For Sr2CaF6 (Immm) I look for the pressure that brings the mean nearest-neighbour distance to 2.39 Å within 0.01 Å. The runs are SevenNet-l3i5 calculations done in SevenNet. Calculations can be done at 0, 5, 10 and 15 GPa and at no other settings.

A first calculation at 0 GPa yields 2.44 Å. I next try 5 GPa, because the current value is too high and pressure usually brings the atoms closer together. The run gives 2.39 Å. This result lies close enough to 2.39 Å, and the search ends after two runs.